### Searching single layers for a wanted electron affinity

Here the candidates are 9 single layers, and the target is an electron affinity of 5.004 eV within 0.040 eV. We compute it with PBE+D3 in GPAW for one crystal at a time. The crystal structures had been relaxed with PBE before these calculations.

Before starting, it helps to collect what earlier calculations tell us about the band gap of each candidate:

| candidate | band gap (eV) |
|---|---|
| Sb2Te3 | 0.774 |
| BiI3 | 2.572 |
| Sb2Se3 | 0.566 |
| BiSb5Se9 | 0.503 |
| BiSb5Te9 | 0.672 |
| BiBr3 | 2.963 |
| Sb4Se5S | 0.529 |
| BiCl3 | 3.317 |
| Sb2SeS2 | 0.722 |

Earlier results for single layers show that those with a larger band gap mostly have a smaller electron affinity. We use this to decide which candidate to try next.

Starting with BiSb5Te9, we find an electron affinity of 4.405 eV. The result is below target, so BiSb5Se9, with a smaller band gap of 0.503 eV, is next. It gives 4.998 eV. This is the crystal that meets the target of 5.004 eV, so the search is complete.